The question is at which pressure the lattice parameter c of HfV4C3 (P6_3/mmc) reaches 23.37 Å, within 0.02 Å. Calculations with PET-MAD-S 1.6 in UPET answer it. Calculations are available only at 0, 2.5, 5 and 7.5 GPa, so the answer must be chosen from these settings.

The search begins at 0 GPa with a value of 23.68 Å. Because pressure usually shortens the lattice parameters, a value that is too high calls for a move to 2.5 GPa. That setting gives 23.57 Å. A linear estimate from the last two results puts the target at about 7.0 GPa, so the run is made at 7.5 GPa, the closest setting available, and gives 23.37 Å. The target of 23.37 Å is thereby reached within the tolerance, after three runs in total.